## Finding the share of Au replaced by Pd that gives Au (fcc) a chosen mean nearest-neighbour distance

Calculations with PBEsol, run in Quantum ESPRESSO, can tell us at which share of Au replaced by Pd the mean nearest-neighbour distance of Au (fcc) comes to 2.86 Å, within a tolerance of 0.01 Å. It helps to keep in mind that the calculations cover just 0, 12.5, 62.5, 75 and 100 %, and nothing beyond these settings.

A first calculation at 62.5 % yields 2.79 Å. Since the result lies below the target and one run says nothing about the trend, a second run follows at 100 %. The result is 2.74 Å. A straight line through the last two runs reaches the target at about 10 %. The nearest available setting is 12.5 %, which gives 2.86 Å. That result lies within the tolerance, and the search ends here, after three runs.